Searching among crystals of space group I-4m2 for a crystal with a chosen Young's modulus

Target for this search: a Young's modulus of 39 GPa, within 7 GPa, among 14 crystals of space group I-4m2. Candidates are calculated in turn with SevenNet-l3i5 in SevenNet.

Each candidate's volume per atom, taken from earlier calculations, appears in the following table.

| candidate | volume per atom (Å³) |
|---|---|
| WMoC | 12.6 |
| HfNbO4 | 14.0 |
| AlGa2Sb3 | 29.7 |
| SrCoNiAs2 | 18.2 |
| ZrSi2SnO8 | 11.2 |
| HfSi2SnO8 | 11.0 |
| YSc2Ga2N5 | 14.2 |
| Y2VPO8 | 13.1 |
| MgCd2Se2S | 27.7 |
| TiSi2SnO8 | 10.5 |
| LuNbSiGeO8 | 11.6 |
| Si9C | 18.3 |
| LaTi2TaO8 | 13.4 |
| Co2PtIr | 13.0 |

Guiding the choice is a rule from earlier results for crystals of space group I-4m2: as volume per atom rises, Young's modulus mostly falls. The search begins with HfSi2SnO8, which gives 236 GPa. Since the result is too high, MgCd2Se2S is chosen next for its larger volume per atom of 27.7 Å³, and it gives 45 GPa. Here the result is within the tolerance around the target 39 GPa, so this is the crystal sought.